Calculations with PBEsol in CP2K, made for one candidate at a time, are to find which of 15 crystals that contain phosphorus has a band gap of 3.30 eV, within 0.20 eV. Relaxation of the crystal structures had been done with r2SCAN before the present calculations. Below, each candidate is listed with its mean atomic mass, which is already known.

| candidate | structure | mean atomic mass (u) |
|---|---|---|
| KPTeH2O3 | Cm | 31.0 |
| MgSnAsP | I2_12_12_1 | 62.2 |
| SiP12O20 | I23 | 21.8 |
| AlGa2InP4 | R3m | 50.6 |
| AlGa2In2P5 | Cm | 55.1 |
| Ga4AsPN2 | I-42m | 51.6 |
| KPH2SeO3 | Cm | 24.9 |
| Y4AsPSe3 | P-6m2 | 77.6 |
| B2PN | P-4m2 | 16.7 |
| Al3SbPN | Cm | 41.3 |
| ScP | P6_3/mmc | 38.0 |
| Al3AsP2 | P-4m2 | 36.3 |
| Al5As3P2 | R3m | 42.2 |
| ScPO4 | I4_1/amd | 23.3 |
| NbNi4P2 | P4_2/mnm | 55.7 |

The choice of candidates rests on earlier results for crystals that contain phosphorus: in these, a higher mean atomic mass usually comes with a smaller band gap. The first candidate is NbNi4P2, whose band gap comes out as 0.00 eV. The result is too low. The next candidate therefore has a lower mean atomic mass: SiP12O20, at 21.8 u, which gives 3.20 eV. The value matches 3.30 eV within the tolerance, so this is the crystal sought.